We determine the pressure at which the mean nearest-neighbour distance of InBPN (P3m1) reaches 1.813 Å to within 0.002 Å, using PBEsol calculations performed with GPAW 26.7.0. In the present work, only the settings 0, 4, 8 and 12 GPa were accessible to calculation.

An initial calculation at 12 GPa yields 1.780 Å. The current value is too low. As pressure usually brings the atoms closer together, the appropriate next setting is 4 GPa, for which the calculation returned 1.802 Å. From a linear estimate through the last two points, the target is expected near 0.0 GPa. We therefore run at 0 GPa, the closest available setting, and obtain 1.814 Å. With this result inside the tolerance, the search is complete after three runs in total.

All runs described above are collected in the table below, in chronological order.

```
pressure (GPa)	mean nearest-neighbour distance (Å)
12	1.780
4	1.802
0	1.814
```